Task: among 9 crystals of four elements, find one with a minimum direct gap of 3.024 eV to within 0.100 eV. Candidates are calculated one after another with vdW-DF3-opt2 in Quantum ESPRESSO 7.5. For a start, here is the mean nearest-neighbour distance of each candidate from earlier calculations.

```json
[
  {"candidate": "KAs4ClO6", "structure": "P6/mmm", "mean nearest-neighbour distance (Å)": 2.09},
  {"candidate": "BaCaLi2Bi2", "structure": "P-3m1", "mean nearest-neighbour distance (Å)": 3.05},
  {"candidate": "KAs4IO6", "structure": "P6/mmm", "mean nearest-neighbour distance (Å)": 2.10},
  {"candidate": "Mg4ZnCdO6", "structure": "P-3m1", "mean nearest-neighbour distance (Å)": 2.14},
  {"candidate": "Mg4ZnHgO6", "structure": "P-3m1", "mean nearest-neighbour distance (Å)": 2.14},
  {"candidate": "Ca2AuBrO2", "structure": "R-3m", "mean nearest-neighbour distance (Å)": 2.28},
  {"candidate": "BeAg2GeS4", "structure": "I-42m", "mean nearest-neighbour distance (Å)": 2.25},
  {"candidate": "H4C9N2O", "structure": "C2/m", "mean nearest-neighbour distance (Å)": 1.21},
  {"candidate": "BaCaLi2As2", "structure": "P-3m1", "mean nearest-neighbour distance (Å)": 2.81}
]
```

The choice is guided by earlier results for crystals of four elements, where a larger mean nearest-neighbour distance mostly came with a smaller minimum direct gap.

BaCaLi2As2 goes first and gives 0.882 eV.

That falls short. Trying a smaller mean nearest-neighbour distance with KAs4ClO6 (2.09 Å) gives 3.161 eV.

Too high, so we chose Mg4ZnHgO6, with a larger mean nearest-neighbour distance of 2.14 Å. It gives 1.121 eV.

Below target. Next is KAs4IO6, with a smaller mean nearest-neighbour distance (2.10 Å). Result: 2.798 eV.

Wrapping up the search here. None of the candidates we haven't tried has a mean nearest-neighbour distance between 2.09 Å and 2.10 Å, which is where the results so far and the guiding rule say the wanted crystal should be. KAs4ClO6 came closest with 3.161 eV.